## A search by shear modulus among crystals of space group P3m1 that contain carbon

Calculations with PBEsol in the unnamed code, one candidate at a time, should find which of 11 crystals of space group P3m1 that contain carbon has a shear modulus of 60 GPa within 6 GPa. The table below lists the formation energy of every candidate, taken from earlier calculations.

| candidate | formation energy (eV/atom) |
|---|---|
| TaNb4CN4 | −1.131 |
| TiWC | −0.524 |
| Hf2WCN2 | −0.943 |
| NbMoSiC | −0.255 |
| VW3CN3 | −0.502 |
| ZrNbCN | −1.161 |
| Si2Ge3C | 0.399 |
| ZrTa2SiC4 | 0.004 |
| ZrWC | −0.391 |
| Hf2CrCN2 | −1.195 |
| HfWC | −0.455 |

To choose among the candidates, the search uses what earlier results show for crystals of space group P3m1 that contain carbon, namely that a higher formation energy mostly comes with a lower shear modulus.

A first calculation for VW3CN3 yields 217 GPa. Since the value is too high, we choose Si2Ge3C, with a higher formation energy of 0.399 eV/atom. The calculation gives 47 GPa. Since the value is too low, we choose ZrTa2SiC4, with a lower formation energy of 0.004 eV/atom. The calculation gives 57 GPa. This value meets the target of 60 GPa, so the search has found its crystal.